Calculations with PBE, carried out in VASP 6.6.1, are used to find the strain along [0001] under uniaxial stress at which Si8Ge3Sn (P3m1) has a volume per atom of 22.46 Å³, to within 0.03 Å³. At settings other than -2, -1, 0, +1 and +2 %, no runs could be done.

A first run is made at 0 %. It gives 22.33 Å³. The current result is too low, and stretching a crystal usually gives it more volume. This fixes the side on which the next setting is chosen. At +2 % the calculation gives 22.63 Å³. A straight line through the last two runs reaches the target at about +0.9 %. The nearest available setting is +1 %, which gives 22.48 Å³. With this value the tolerance is met, and the search is complete.